# Rh (fcc): choice of pressure for a target mean nearest-neighbour distance

At what pressure does the mean nearest-neighbour distance of Rh (fcc) reach 2.645 Å, within 0.003 Å? Calculations with PET-MAD-S 1.6 in UPET answer this. Calculations can be run at 0, 5, 10 and 15 GPa and at no other settings.

First run: 2.655 Å at 10 GPa.

The value so far is too high. It is known that pressure usually brings the atoms closer together. The next setting is therefore 15 GPa. It gives 2.640 Å.

Between 10 GPa and 15 GPa there is no further setting. The target of 2.645 Å lies between their two results. Each misses it by more than the tolerance. The closer is 15 GPa, giving 2.640 Å. A linear estimate places the target near 13.3 GPa.